Target: an in-plane stress of −3.3 GPa for AlAs (zinc blende), within 0.3 GPa. Calculations with PBE in CP2K search over biaxial strain in the (111) plane. Only the settings -2, -1, +1 and +2 % are available for runs.

The search starts at +2 % and gets 2.8 GPa.

It is known that more stretching needs more tensile stress. With the current value too high, the next setting is −1 %, giving −1.6 GPa.

A linear estimate from the last two runs puts the target near −2.2 %. The closest setting, −2 %, yields −3.3 GPa.

The run at −2 % lands within tolerance: −3.3 GPa. Total: three runs.